### Search for a given work function in films with (0001) faces

Question: which of 10 films with (0001) faces has a work function of 4.04 eV, within 0.04 eV? The work function is calculated with PBE in GPAW 26.7.0, one candidate at a time.

The mean nearest-neighbour distance of every candidate is known from earlier calculations and listed below.

\begin{tabular}{lrrr}
\hline
candidate & crystal structure & film & mean nearest-neighbour distance (Å) \\
\hline
Al2In3(0001) & – & 14 Å, Al at the surface & 3.149 \\
CuAu2(0001) & P-3m1 & 6.7 Å & 2.686 \\
Cu3Sn(0001) & P6\_3/mmc & 8.6 Å & 2.648 \\
NbSi2(0001) & P6\_422 & 13.2 Å & 2.584 \\
Mn3Sn(0001) & P6\_3/mmc & 8.6 Å & 2.562 \\
Co2Ru(0001) & CdI2 type & 6.2 Å & 2.542 \\
Li3Al2(0001) & R-3m & 18.8 Å & 2.713 \\
Cd2Pb3(0001) & – & 15 Å, Cd at the surface & 3.445 \\
Ni(0001) & hcp & 8.2 Å & 2.473 \\
Al(0001) & P6\_3/mmc & 11.8 Å & 2.842 \\
\hline
\end{tabular}

Among films with (0001) faces, those whose mean nearest-neighbour distance is larger have mostly shown a smaller work function in earlier results. The search uses this as a guide.

The first candidate, Cu3Sn(0001), gives 4.41 eV.

This is too high. The next candidate should have a larger mean nearest-neighbour distance. Al(0001), at 2.842 Å, gives 4.06 eV.

That matches the target of 4.04 eV, so this is the crystal sought, found after two runs.